Screening crystals that contain scandium for a target formation energy

I want to find, among 15 crystals that contain scandium, one with a formation energy of −1.9938 eV/atom, within 0.1000 eV/atom. I compute the candidates one after another with LDA in VASP.

Before starting, I collect the known volume per atom of each candidate from earlier calculations in a table.

| candidate | volume per atom (Å³) |
|---|---|
| ScTa2Fe (P4/mmm) | 16.1 |
| ScTi6W (P-6m2) | 16.4 |
| ScIn3N4 (Cm) | 14.8 |
| Mg3Sc3Tl2 (Amm2) | 21.2 |
| ScFeAsO (P4/nmm) | 13.0 |
| Y6ScAlN8 (C2/m) | 12.9 |
| Sc4AlN5 (R-3m) | 10.4 |
| ScHg3C (Pm-3m) | 19.3 |
| Y6ScGaN8 (C2/m) | 13.1 |
| Mg2ScTaO6 (Fm-3m) | 12.2 |
| ScNbO4 (P2/c) | 11.2 |
| ScHfInCo2 (Cmmm) | 15.6 |
| Sc2ZnO4 (spinel) | 11.4 |
| Sc3In2N5 (I4/mmm) | 11.5 |
| ScVC2 (R-3m) | 10.0 |

In earlier results for crystals that contain scandium, the ones with a larger volume per atom have mostly shown a higher formation energy. This guides which candidate I try next.

I begin with Sc4AlN5 and obtain a formation energy of −2.1398 eV/atom.

With the result below the target, I go to a larger volume per atom and calculate ScNbO4 (11.2 Å³). It gives −3.5036 eV/atom.

The result for ScNbO4 moved away from the target, against the rule of thumb. The volume per atom is clearly not all that counts. I continue the search. Since the result falls short of the target, I choose ScIn3N4, with a larger volume per atom of 14.8 Å³. It yields −0.6273 eV/atom.

A straight line through the last two results puts the target at a volume per atom of about 13.1 Å³. Among the remaining candidates, Y6ScGaN8 comes nearest (13.1 Å³). It gives −1.8378 eV/atom.

Drawing a straight line through the last two results gives a volume per atom of about 12.9 Å³ for the target. Of those left, Y6ScAlN8 is closest, at 12.9 Å³. The result is −1.9516 eV/atom.

This is the crystal sought. The search is complete.